This example asks at which pressure the shear modulus of Al (fcc) equals 54.24 GPa, to within 1.00 GPa. We answer it by calculations in Quantum ESPRESSO with PBEsol. Calculations are available only at the following settings: 0, 2.5, 5 and 10 GPa.

We start at 5 GPa and obtain 44.90 GPa. This is too low, and a single run does not show which way to go. So a second run is made at 2.5 GPa. It gives 39.96 GPa. A linear estimate from the last two runs puts the target at about 9.7 GPa. The nearest setting we can use is 10 GPa, and it gives 54.66 GPa. The result lies within the tolerance, so no further runs are needed.

The following table gathers every run from this section, in the order in which it was performed.

<table>
<tr><th>pressure (GPa)</th><th>shear modulus (GPa)</th></tr>
<tr><td>5</td><td>44.90</td></tr>
<tr><td>2.5</td><td>39.96</td></tr>
<tr><td>10</td><td>54.66</td></tr>
</table>